## Searching among crystals of four elements for a given longitudinal speed of sound

We look among 12 crystals of four elements for one with a longitudinal speed of sound of 3.2 km/s, within 0.1 km/s. The candidates are calculated one after the other with vdW-DF-cx, using SIESTA. The table below lists the volume per atom of each candidate, taken from earlier calculations.

```
candidate,volume per atom (Å³)
Ba2CuO2F (R-3m),21.51
BaNb2PbO6 (Fm-3m),13.55
CdSn2Se2S (P3m1),24.84
ZnAg2SnS4 (I-42m),23.04
KNaAl2Te4 (I422),30.40
Al3CuP2Se2 (P-4m2),21.53
Rb2NaYF6 (Fm-3m),17.83
BaCaNb2O6 (Fm-3m),13.26
MgCdGe2P4 (I-4),22.86
BaAlSiH (P3m1),20.74
Li2TaSbO6 (R3),10.71
Cd2HgSeS2 (P3m1),26.94
```

Earlier results for crystals of four elements show that those with a larger volume per atom mostly have a lower longitudinal speed of sound. This guides the choice of the next candidate.

We start with ZnAg2SnS4. Its longitudinal speed of sound is 4.2 km/s. Since the value exceeds the target, the next candidate should have a larger volume per atom. This is Cd2HgSeS2, at 26.94 Å³, which yields 3.5 km/s. Assuming a straight line through the last two results gives an estimated volume per atom of 28.61 Å³. Of the candidates still open, KNaAl2Te4, with 30.40 Å³, is closest. It gives 3.2 km/s. This crystal meets the requirement, and the search is complete.